A wanted effective electron mass among crystals with the half-Heusler structure

Among 12 crystals with the half-Heusler structure, we seek one whose effective electron mass is 2.075 mₑ, to within 0.040 mₑ. Runs in the unnamed code with PBEsol give the effective electron mass candidate by candidate.

Earlier calculations supply the minimum direct gaps listed here for all candidates.

| candidate | minimum direct gap (eV) |
|---|---|
| HfRhBi | 0.3 |
| HfNiSi | 1.1 |
| HfRhP | 1.0 |
| TiCoSb | 1.8 |
| LiCuS | 0.9 |
| TiNiSi | 1.3 |
| YPtSb | 0.3 |
| HfNF | 4.1 |
| ScPtSb | 0.9 |
| TaIrGe | 1.6 |
| HfNiGe | 1.2 |
| ThPtSn | 0.8 |

The choice follows a trend seen in earlier results for crystals with the half-Heusler structure. Those with a larger minimum direct gap mostly have a larger effective electron mass. The first candidate is ScPtSb, with an effective electron mass of 1.141 mₑ. The result stays under the target. The next candidate, TiCoSb, has a larger minimum direct gap (1.8 eV) and gives 2.068 mₑ. That is within the tolerance, so this crystal is the one sought. The search stops here.